For V6PdPt (P4/mmm), we seek the biaxial strain in the (001) plane at which the volume per atom equals 13.797 Å³ within 0.007 Å³, using MACE-MPA-0 calculations in MACE 0.3.16. For reference, the available settings are -1, -0.5, 0, +0.5 and +1 %, and no others.

The first run, at 0 %, gives 13.817 Å³.

It is known that stretching a crystal usually gives it more volume. With the current value too high, the next setting to try is −0.5 %, which yields 13.783 Å³. The search ends without a match. The target of 13.797 Å³ lies between the results for −0.5 % and 0 %, two neighbouring settings, but neither is within the tolerance. The closest is −0.5 %, with 13.783 Å³. A straight line between the two results reaches the target at about −0.29 %.